### Matching a wanted maximum zone-centre phonon frequency without LO shift among crystals of space group P4/mmm

This search runs through 11 crystals of space group P4/mmm, one MACE-MPA-0 calculation in MACE at a time, until a maximum zone-centre phonon frequency without LO shift of 319.70 cm⁻¹, within 30.00 cm⁻¹, turns up.

From earlier calculations, the mean nearest-neighbour distance of each candidate is known. The values are as follows.

| candidate | mean nearest-neighbour distance (Å) |
|---|---|
| NiWSi2 | 2.55 |
| La3Ti2AlO9 | 2.09 |
| MgHfAl2O6 | 1.97 |
| Al2NiCu | 2.51 |
| ZnGa2GeO6 | 2.00 |
| LuTiAl2O6 | 1.97 |
| Ta2NbCo9 | 2.58 |
| NaYBiI | 3.17 |
| PtIrW6 | 2.80 |
| La2YAlO6 | 2.12 |
| Sr2TiMnO6 | 2.10 |

Earlier data on crystals of space group P4/mmm suggest that the mean nearest-neighbour distance and the maximum zone-centre phonon frequency without LO shift move apart: a larger mean nearest-neighbour distance mostly comes with a lower maximum zone-centre phonon frequency without LO shift. The choice of candidates follows this.

The first candidate is PtIrW6, and its maximum zone-centre phonon frequency without LO shift comes out at 116.18 cm⁻¹. Since the value lies below the target, we choose Al2NiCu for its smaller mean nearest-neighbour distance, 2.51 Å. Its result is 327.60 cm⁻¹. That matches the target of 319.70 cm⁻¹, and the search ends after two runs.